### Ba6SiGeO10 (I-42m): setting the volume per atom by biaxial strain in the (110) plane

For Ba6SiGeO10 (I-42m), we search for the biaxial strain in the (110) plane that gives a volume per atom of 17.31 Å³, with a tolerance of 0.02 Å³. The calculations use rigid-ion Morse in LAMMPS. The available settings are -1, -0.5, 0, +0.5 and +1 %. Nothing in between can be computed.

Our starting point is +1 %, with a result of 17.54 Å³. A value that is too high has to be corrected, and because stretching a crystal usually gives it more volume, the correction means going to +0.5 %. That run gives 17.43 Å³. From the last two runs, a linear estimate puts the target at roughly -0.05 %. We run at 0 %, as close as we can get, and obtain 17.32 Å³. This is within the tolerance of the target, so the search stops here.